This search asks which pressure gives BaTiO3 (Amm2) a mean nearest-neighbour distance of 2.0750 Å, within 0.0020 Å. The calculations are done with PBEsol in VASP. Runs can be done at 0, 2.5, 5 and 10 GPa, but not at any setting in between or beyond.

The search begins at 0 GPa, with a result of 2.0718 Å. The value from the first run, taken at one end of the settings, is too low. Settings on one side are all that is left to try. Next comes 2.5 GPa, giving 2.0761 Å. That meets the target of 2.0750 Å. The search is complete after two runs. Between the runs, an interpolated estimate for exactly 2.0750 Å is about 1.86 GPa.